### Search over pressure for a target lattice parameter c of ZrC (NiAs type)

It is to be determined at which pressure the lattice parameter c of ZrC (NiAs type) is 5.20 Å, with a tolerance of 0.01 Å. r2SCAN calculations in VASP are used for this. For this question, results can be obtained at 0, 5, 10 and 15 GPa only.

A first run was made at 0 GPa, giving 5.32 Å. The value obtained so far is too high. Since pressure usually shortens the lattice parameters, the next run is made with 5 GPa, which gives 5.28 Å. Drawing a straight line through the last two results gives about 15.0 GPa for the target. At 15 GPa, the nearest setting available, 5.20 Å was found. The tolerance is met, so the search is ended here.

A summary of all runs is given below, arranged in the order of their execution.

```
pressure (GPa)	c (Å)
0	5.32
5	5.28
15	5.20
```